### Looking among crystals of the CsCl type for a set entropy at 298 K

Which of 13 crystals of the CsCl type has an entropy at 298 K of 34.09 J/(K·mol of atoms), to within 1.00 J/(K·mol of atoms)? The entropy at 298 K is calculated with PET-OMAD-S in UPET, one candidate at a time.

Below are the candidates and their already known mean atomic mass.

```
candidate  mean atomic mass (u)
SrHg                     144.11
YRh                       95.91
TiRu                      74.47
YAu                      142.94
InRh                     108.86
LiAg                      57.41
TiBe                      28.44
GaRh                      86.32
YHg                      144.75
MgAg                      66.09
LuHg                     187.78
GaIr                     130.97
MgSc                      34.63
```

For crystals of the CsCl type, earlier results link a higher mean atomic mass with a higher entropy at 298 K in most cases. That trend steers the choice of candidate.

Starting with InRh, the result is 36.98 J/(K·mol of atoms).

Since the value is too high, YRh is chosen for its lower mean atomic mass of 95.91 u. Its result is 39.40 J/(K·mol of atoms).

For YRh, the result moved away from the target rather than towards it. Mean atomic mass is therefore not the whole story. The search continues. Since the value is too high, MgAg is chosen for its lower mean atomic mass of 66.09 u. Its result is 37.62 J/(K·mol of atoms).

Above the target, so the search moves to a lower mean atomic mass. LiAg, with 57.41 u, gives 33.56 J/(K·mol of atoms).

This crystal is the one sought. The search is complete after four runs.